Which crystal has an effective hole mass of 0.652 mₑ, within 0.030 mₑ? There are 8 crystals that contain magnesium to choose from. We calculate the effective hole mass for one at a time, with GLLB-SC in GPAW. The atomic positions and cells had already been relaxed with PBE+D3(BJ). From earlier calculations, each candidate has a known band gap. The table gives them.

| candidate | band gap (eV) |
|---|---|
| MgPbBr2Cl2 (Cm) | 5.01 |
| CaMgCl4 (P2/m) | 8.78 |
| Mg2BrCl3 (P3m1) | 7.93 |
| MgZnBr4 (P2/m) | 5.28 |
| CaMgPI (R3m) | 3.47 |
| MgZnCl4 (P2/m) | 6.91 |
| MgPbSeS (P3m1) | 0.89 |
| CaMgPBr (R3m) | 3.55 |

Earlier results for crystals that contain magnesium show that those with a larger band gap mostly have a larger effective hole mass. We use this to choose the next candidate.

First we calculate Mg2BrCl3. This gives 0.959 mₑ.

The result lies above the target. So we turn to MgPbBr2Cl2, which has a smaller band gap of 5.01 eV. Its value is 1.132 mₑ.

The value for MgPbBr2Cl2 went away from the target. The band gap is clearly not the only factor. The search continues. We are too high. A crystal with a smaller band gap should help. MgPbSeS has 0.89 eV and gives 0.470 mₑ.

We are too low. A crystal with a larger band gap should help. CaMgPI has 3.47 eV and gives 0.635 mₑ.

The search ends here, since this crystal is the one we looked for.